I sought the strain along [001] under uniaxial stress at which the phonon-limited electron mobility at 300 K of GaInP2 (P-4m2) reaches 2443.95 cm²/(V s) within 8.00 cm²/(V s), using r2SCAN calculations in VASP. For the mobility, the bands were fitted to HSE06 in VASP, and the electron–phonon couplings come from a GGA in Quantum ESPRESSO. Calculations can be carried out only at the following settings: -1, -0.5, 0, +0.5 and +1 %.

I began at 0 % and obtained 2502.09 cm²/(V s).

With the result above the target and no direction yet known, I tried -1 % next, which gave 2418.06 cm²/(V s).

From a linear estimate through the last two points, the target should lie at roughly -0.69 %. I chose -0.5 % as the nearest available setting, which gave 2448.58 cm²/(V s).

The result agrees with the target within the tolerance, and the search was complete after three runs.

The runs discussed so far are summarised below, in the order in which I made them.

| strain (%) | electron mobility at 300 K (cm²/(V s)) |
|---|---|
| 0 | 2502.09 |
| -1 | 2418.06 |
| -0.5 | 2448.58 |